# Exercise: finding a target volume per atom among crystals of four elements

Using VASP with r2SCAN, we calculate the volume per atom of 11 crystals of four elements, one at a time, looking for a value of 24.242 Å³ within 0.700 Å³. We already know the mean atomic mass of all the candidates. The values are listed below.

```json
[
  {"candidate": "ScCuSO", "structure": "Pmm2", "mean atomic mass (u)": 39},
  {"candidate": "CdCu2SnTe4", "structure": "Ama2", "mean atomic mass (u)": 109},
  {"candidate": "PdPtSbI", "structure": "P3m1", "mean atomic mass (u)": 138},
  {"candidate": "Zn3Pb3Se4S2", "structure": "P4mm", "mean atomic mass (u)": 100},
  {"candidate": "Zr3Hf2CN4", "structure": "R-3m", "mean atomic mass (u)": 70},
  {"candidate": "HfTiPb2O6", "structure": "I4mm", "mean atomic mass (u)": 74},
  {"candidate": "La2YAlO6", "structure": "P3m1", "mean atomic mass (u)": 49},
  {"candidate": "Rb2Cu2TeSe", "structure": "P4mm", "mean atomic mass (u)": 84},
  {"candidate": "Sc6AlGaN8", "structure": "C2", "mean atomic mass (u)": 30},
  {"candidate": "Zr2HfTiO8", "structure": "Amm2", "mean atomic mass (u)": 45},
  {"candidate": "ZrHf5CN5", "structure": "Cm", "mean atomic mass (u)": 89}
]
```

For crystals of four elements, previous calculations suggest that the mean atomic mass and the volume per atom tend to rise together. We choose the next candidate on that basis. The search begins with Zr2HfTiO8, for which the result is 10.882 Å³. Too low. A higher mean atomic mass should help, so CdCu2SnTe4 is next, with a mean atomic mass of 109 u. It gives 30.237 Å³. A straight line through the last two results puts the target at a mean atomic mass of about 89 u. Of the remaining candidates, ZrHf5CN5 comes nearest (89 u), and it gives 11.745 Å³. From a straight line through the two most recent results, we need a mean atomic mass of about 103 u. Zn3Pb3Se4S2, with 100 u, is the closest of the remaining candidates and gives 24.445 Å³. The target of 24.242 Å³ is met within the tolerance, so this is the crystal we wanted.